Using PET-MAD-S 1.6 in UPET, we look for the biaxial strain in the (001) plane that gives Ta2SiGe4Pb (P-42m) a strain normal to the plane of 1.282 %, within 0.300 %. For this question the available settings are -2, -1, +1 and +2 %, and the answer must be drawn from among them.

Starting at +2 %, we find -2.652 %.

The value so far is too low. Since a crystal that is stretched in a plane usually gets thinner across it, the next setting lies on the side that corrects this, and it is -1 %. It gives 1.217 %. With this result inside the tolerance, the search is complete. It took two runs.